Screening crystals of space group C2/m for a given formation energy

The task is to find, among 11 crystals of space group C2/m, a crystal whose formation energy is -0.605 eV/atom within 0.060 eV/atom. Calculations with PBEsol in GPAW 26.7.0 treat one candidate after another.

Known from earlier work, the mean nearest-neighbour distance of each candidate is shown below.

| candidate | mean nearest-neighbour distance (Å) |
|---|---|
| Ba2GePbF12 | 2.049 |
| Ta2S5 | 2.277 |
| Bi4N3F3 | 2.316 |
| TaWSiC | 2.254 |
| CoCuAu2 | 2.667 |
| BiSbTe2Se2 | 2.702 |
| TaMoSi2Ge2 | 2.680 |
| TiTaNbN3 | 2.137 |
| YCu3Bi2O6 | 1.947 |
| SnPb5Te6 | 3.177 |
| Si3Ge2 | 2.373 |

Among crystals of space group C2/m, a larger mean nearest-neighbour distance has mostly gone with a higher formation energy in earlier results, and the search uses this.

The calculation for TiTaNbN3, the first candidate, gives -1.416 eV/atom.

This is too low, so a crystal with a larger mean nearest-neighbour distance is next: Si3Ge2, with 2.373 Å. It gives 0.014 eV/atom.

The last two results, joined by a straight line, reach the target at a mean nearest-neighbour distance of about 2.271 Å. Next comes Ta2S5, the closest left at 2.277 Å, which gives -0.672 eV/atom.

A straight line through the last two results puts the target at a mean nearest-neighbour distance of about 2.286 Å. Of the remaining candidates, Bi4N3F3 comes nearest, with 2.316 Å, and it gives -0.602 eV/atom.

This crystal is therefore the one sought, and the search ends after four runs.